Adjusting share of O replaced by N to reach a target lattice parameter a in SnSiO4 (Cmmm)

The aim is to find the share of O replaced by N at which the lattice parameter a of SnSiO4 (Cmmm) reaches 6.278 Å, within 0.001 Å, using PBEsol calculations in the unnamed plane-wave code. The available settings are 0, 3.12, 6.25 and 12.5 %, and runs at settings in between are not possible.

At 6.25 %, the first result is 6.285 Å. As the value is above the target and the direction is not yet known, a run at 12.5 % follows. The result is 6.297 Å.

From the last two runs, a straight line puts the target at about 2.6 %. Closest to that is 3.12 %, with a result of 6.278 Å. Here the result falls within the tolerance around the target 6.278 Å, and the search ends.

In the table that follows, each run described so far is listed in the order in which it was made.

| share replaced (%) | a (Å) |
|---|---|
| 6.25 | 6.285 |
| 12.5 | 6.297 |
| 3.12 | 6.278 |